Electron affinity across films that contain silver: searching for a target value

The question is which of 14 films that contain silver has an electron affinity of 3.96 eV, within 0.05 eV. The electron affinity is calculated with PBE in VASP 6.6.1, one candidate at a time. Here are the mean nearest-neighbour distances of the candidates, taken from calculations done before:

\begin{tabular}{lrrr}
\hline
candidate & crystal structure & film & mean nearest-neighbour distance (Å) \\
\hline
Ag2O(111) & Pn-3m & 5.6 Å & 2.081 \\
AgPS3(110) & C2/m & 11.3 Å & 2.138 \\
ScAgS2(11-20) & R3m & 7.5 Å & 2.436 \\
Cd2AgAuSb2(11-20) & R3m & 4.7 Å & 2.781 \\
Ag2Te(001) & P2\_1/c & 7.7 Å & 2.755 \\
Ag2SO4(001) & Fddd & 12.3 Å & 1.721 \\
TlAgSe(010) & Pnma & 7.0 Å & 2.729 \\
Na3Ag2F5(010) & Immm & 4.9 Å & 2.379 \\
Li3Be5Ag2As5(100) & – & 9 Å, Ag at the surface & 2.363 \\
Cu6Ag2SO3(0001) & – & 12 Å, S at the surface & 1.961 \\
Li2AgBr3(010) & C2/m & 6.0 Å & 2.619 \\
CuAgS2(010) & P2\_1/c & 7.0 Å & 2.279 \\
InAgS2(11-20) & R-3m & 3.8 Å & 2.370 \\
Cu3Ag2BrCl4(11-20) & R3m & 5.9 Å & 2.325 \\
\hline
\end{tabular}

Earlier results for films that contain silver show that those with a larger mean nearest-neighbour distance mostly have a smaller electron affinity. That is a useful guide when choosing the next candidate.

The calculation for Na3Ag2F5(010), the first candidate, gives 3.53 eV.

Too low. A smaller mean nearest-neighbour distance should help, so AgPS3(110) is next, with a mean nearest-neighbour distance of 2.138 Å, and it gives 4.24 eV.

Drawing a straight line through the last two points, the target sits near a mean nearest-neighbour distance of 2.233 Å. The closest remaining crystal is CuAgS2(010), at 2.279 Å, which gives 5.25 eV.

The result for CuAgS2(010) moved away from the target. The mean nearest-neighbour distance is a guide here, not the whole story. We are above the target, so I chose InAgS2(11-20), which has a larger mean nearest-neighbour distance (2.370 Å). The calculation gives 3.70 eV.

A straight line through the last two results puts the target at a mean nearest-neighbour distance of about 2.355 Å. Of the remaining candidates, Li3Be5Ag2As5(100) comes nearest (2.363 Å), and it gives 4.00 eV.

So this crystal is the one, found after five runs.